Exercise: at which pressure does the net spin moment per atom of Nd2FeCoO6 (P4/mmm) reach 0.943 μB, within 0.003 μB? We answer this with calculations using PBEsol in VASP. The allowed settings are 0, 5, 10 and 15 GPa. We cannot run a calculation at any other setting.

The first setting is 15 GPa. The value there is 0.935 μB. Step 2. The value from the first run is too low. That run used an end setting, so all remaining settings lie on one side of it. We take 10 GPa next. The result is 0.948 μB. The search ends without a match. The results for 10 GPa and 15 GPa lie on either side of 0.943 μB. Both miss the tolerance. We report 10 GPa, which comes closest with 0.948 μB. Drawing a straight line between the two results gives about 11.9 GPa for the target.